We search for the share of Ir replaced by Ru that brings the Debye temperature of Ir (fcc) to 551 K within 6 K, using PBEsol in VASP. The available runs cover 0, 25, 50, 75 and 100 % and no settings in between.

At 25 %, the first run yields 484 K. That is too low, and one run does not show which way to go, so the second run uses 75 %. It gives 549 K. The result lies within the tolerance, which ends the search after two runs.